We have 11 crystals of space group P3m1. We look for one with an effective hole mass of 0.200 mₑ, within 0.030 mₑ. Each candidate is calculated separately with PBEsol, using VASP 6.6.1. Each candidate's minimum direct gap is known from earlier calculations and is shown in the table.

\begin{tabular}{lr}
\hline
candidate & minimum direct gap (eV) \\
\hline
Cd4Pb2Se3S3 & 1.058 \\
Al7InN8 & 1.416 \\
CaZnHgS3 & 0.750 \\
AlGaTlP3 & 0.508 \\
ScAlIn2As4 & 0.519 \\
LuYBi2O6 & 2.134 \\
Al7BN8 & 4.041 \\
Mg3ZnSe2S2 & 1.963 \\
Zn2Cd4Se3S3 & 0.645 \\
MgCd2S3 & 1.498 \\
Al4GaInAs6 & 0.616 \\
\hline
\end{tabular}

What do earlier results tell us? For crystals of space group P3m1, the effective hole mass is mostly larger when the minimum direct gap is larger. We pick candidates with this in mind.

We start with MgCd2S3. The result is 0.395 mₑ. The result lies above the target. So we turn to CaZnHgS3, which has a smaller minimum direct gap of 0.750 eV. Its value is 0.480 mₑ. The value for CaZnHgS3 went away from the target. The minimum direct gap is clearly not the only factor. The search continues. We are too high. A crystal with a smaller minimum direct gap should help. AlGaTlP3 has 0.508 eV and gives 0.148 mₑ. By a linear estimate, the target needs a minimum direct gap of about 0.546 eV. The nearest crystal left is ScAlIn2As4, with 0.519 eV. Its value is 0.191 mₑ. This crystal meets the target of 0.200 mₑ. We stop after four runs.